At which biaxial strain in the (001) plane does the volume per atom of Ga3InSb2As2 (Cmm2) reach 28.900 Å³, within 0.040 Å³? I answer this with PBE calculations in VASP. Only the following settings can be used for a run: -1, 0, +1 and +2 %.

My first run is at 0 % and gives 28.339 Å³. So far the result has been too low. Stretching a crystal usually gives it more volume, which is why I chose +1 % for the next run. The result was 28.628 Å³. Drawing a straight line through the last two points, I expect the target at about +1.9 %. The run at +2 %, the nearest setting, gives 28.922 Å³. The value is within the tolerance, which completes the search in three runs.